The question was which of 10 crystals of space group R-3m that contain nitrogen had a density of states near the Fermi level of 0.38 states/eV per atom, within 0.01 states/eV per atom. The density of states near the Fermi level was calculated for one candidate at a time with revPBE in Quantum ESPRESSO. Prior to these calculations, PBEsol had been used to relax the crystal structures.

The mean atomic mass of each candidate was already known and is listed in the following table.

| candidate | mean atomic mass (u) |
|---|---|
| Ta5CN4 | 97.28 |
| HfNb3N4 | 64.15 |
| Hf3W2N5 | 97.32 |
| Fe2NF | 36.17 |
| Hf3Ti2N5 | 70.12 |
| Mn2NF | 35.72 |
| TaCrN2 | 65.24 |
| Zr3Hf2N5 | 70.07 |
| HfTa3N4 | 97.17 |
| NbCrN2 | 43.23 |

For crystals of space group R-3m that contain nitrogen, a higher mean atomic mass had mostly coincided with a lower density of states near the Fermi level in earlier results, so candidates were selected with this in mind.

1. The search began with TaCrN2, which gave 0.50 states/eV per atom.
2. Since the result was too high, the next candidate was chosen with a higher mean atomic mass. This was HfTa3N4 (97.17 u), which gave 0.36 states/eV per atom.
3. As the result lay below the target, Hf3Ti2N5 was taken next for its lower mean atomic mass of 70.12 u, and it gave 0.38 states/eV per atom.

This was the crystal that had been sought, and the search ended there.